## Finding the biaxial strain in the (001) plane that gives TaNb2N3 (Cm) a chosen mean nearest-neighbour distance

Calculations with PBEsol in VASP are used to find the biaxial strain in the (001) plane at which TaNb2N3 (Cm) has a mean nearest-neighbour distance of 2.198 Å, to within 0.002 Å. The choice is limited to -2.4, -1.6, -0.8 and 0 %, because runs were possible only at these settings.

Starting at -2.4 % gives a value of 2.161 Å.

Up to this point the value was too low. It is known that stretching a crystal usually moves its atoms apart, so the search moved to -0.8 % and obtained 2.198 Å. This is within the tolerance, so the search ended after two runs.